Locating a target ionisation energy among films with (100) faces

The task is to pick, from 10 films with (100) faces, a crystal with an ionisation energy of 5.39 eV within 0.06 eV. We calculate the ionisation energy with PBEsol in the unnamed plane-wave code, one candidate at a time.

Earlier calculations give the band gap for every candidate, as listed in the following table.

```
candidate         crystal structure             film  band gap (eV)
BaScIO2(100)                   Cmcm            9.1 Å           0.32
Ca4As2O(100)                 I4/mmm            9.0 Å           0.75
Rb2SiI5Br(100)                 I4mm           15.8 Å           0.32
SiC(100)                       C2/m           10.0 Å           0.57
GeSn2C(100)                  Pmn2_1            3.9 Å           0.77
Sr2ZrHfO6(100)                 I4/m           11.5 Å           3.90
Zn4BeTe2Se3(100)               Imm2            8.1 Å           1.74
Ca2SnO4(100)                   Pbam            5.7 Å           1.67
Sr2GaSbO6(100)                 I4/m            5.5 Å           1.98
SiGe2Sn(100)                 Pmn2_1  4.1 Å, H-capped           1.83
```

Earlier results for films with (100) faces show that those with a larger band gap mostly have a higher ionisation energy. This guides the choice of the next candidate.

For SiC(100), the first candidate, the result is 4.18 eV.

That falls short, so a crystal with a larger band gap is next. For Sr2GaSbO6(100), with a band gap of 1.98 eV, we find 5.36 eV.

It matches the target of 5.39 eV, and the search stops with this crystal.